### Finding the strain along [001] under uniaxial stress that gives CaWO4 (I4_1/a) a target transverse strain

Which strain along [001] under uniaxial stress gives CaWO4 (I4_1/a) a transverse strain of 0.301 %, to within 0.070 %? Runs with MACE-MPA-0 in MACE settle the question. Only the settings -3, -1.5, +1.5 and +3 % are available for runs.

You start at +3 % and obtain -0.634 %. So far the result is too low. We know that a crystal that is stretched in one direction usually shrinks across it. This tells us which side to search, and the next run uses +1.5 %, which gives -0.316 %.

The last two runs, joined by a straight line, suggest about -1.4 %. The closest available choice is -1.5 %, and it yields 0.348 %. With this result the search is complete.

The following table gathers the runs described above, in the order in which they ran.

\begin{tabular}{lr}
\hline
strain (\%) & transverse strain (\%) \\
\hline
3 & -0.634 \\
1.5 & -0.316 \\
-1.5 & 0.348 \\
\hline
\end{tabular}